Here we search for the pressure at which the lattice parameter c of HfTi4N5 (Immm) equals 15.0613 Å to within 0.0100 Å, using PBE in VASP 6.6.1. We can only run the calculation at 0, 4, 8, 12 and 16 GPa.

The starting point is 0 GPa, with a result of 15.2696 Å.
The value so far is too high. Since pressure usually shortens the lattice parameters, the next setting to try is 4 GPa, which gave 15.1969 Å.
Following a straight line through the last two runs, the target falls at about 11.5 GPa. So the next run is at 12 GPa, the nearest available setting, giving 15.0632 Å.
This is close enough to the target of 15.0613 Å, and the search ends after three runs.